A search over isotropic strain for a target band gap of GaS (P6_3/mmc)

We determine the isotropic strain for which the band gap of GaS (P6_3/mmc) equals 0.49 eV within 0.01 eV, and we do so by running PBEsol calculations in the unnamed plane-wave code. For this question, the available settings are -5.24, -5.1, -2.72, -1.95 and 0 %, and we cannot compute any values in between.

The search starts at 0 %, where the result is 1.29 eV. I start at one end of the range, and the result is too high. This leaves settings on one side only. With −2.72 %, the value becomes 0.94 eV. From a linear estimate based on the last two runs, we expect the target near −6.22 %. We run at −5.24 %, the closest available setting, and obtain 0.49 eV. The search stops here, with three runs in total, because this value matches 0.49 eV closely enough.